Progress on adjusting biaxial strain in the (001) plane to bring the volume per atom of TiC (rock salt) to a target value

For TiC (rock salt), the task is to tune the biaxial strain in the (001) plane until the volume per atom is 10.09 Å³, within 0.03 Å³. Each setting is calculated with PBEsol in VASP 6.6.1. The calculations can be done at -1.2, 0, +1.2 and +2.4 % and at no other settings.

The first run, at 0 %, gives 9.90 Å³.

Our current value was too low. Physics helps here: stretching a crystal usually gives it more volume. That fixes the side of the next setting, +1.2 %, and the run there gave 10.09 Å³.

That result falls inside the tolerance, and the search ends after two runs.